Here's a search through 8 crystals of three elements for a density of 4.6 g/cm³ (tolerance 0.1 g/cm³). Each density is a GFN1-xTB calculation in tblite 0.8.0, done one candidate at a time.

Known mean atomic mass for all candidates:

\begin{tabular}{lrr}
\hline
candidate & structure & mean atomic mass (u) \\
\hline
Si6SnC & R3m & 37 \\
Al4GaP5 & Cm & 33 \\
WSeS & P3m1 & 98 \\
Si2GeSn5 & Cm & 90 \\
LiMo3S6 & P-3m1 & 49 \\
Ga4SbAs3 & Pmm2 & 78 \\
ZrTi4N5 & R-3m & 35 \\
Si4SnC7 & P-6 & 26 \\
\hline
\end{tabular}

Looking at earlier results for crystals of three elements, those with a higher mean atomic mass tend to have a higher density. I used that to pick candidates.

Starting with Si2GeSn5, the calculated density is 5.1 g/cm³. Since the result is above the target, I picked a crystal with a lower mean atomic mass, Ga4SbAs3 with 78 u, and got 5.1 g/cm³. Too high. Moving to a lower mean atomic mass, the next candidate is Si6SnC (37 u), which gives 3.1 g/cm³. The value falls short, so the search moves to a higher mean atomic mass. LiMo3S6, with 49 u, comes out at 5.0 g/cm³. After four runs, I have to report that the search came up empty. The results and the search rule both point to a mean atomic mass somewhere between 37 u and 49 u, and there's no untried candidate in that interval. LiMo3S6's value of 5.0 g/cm³ was the nearest we got.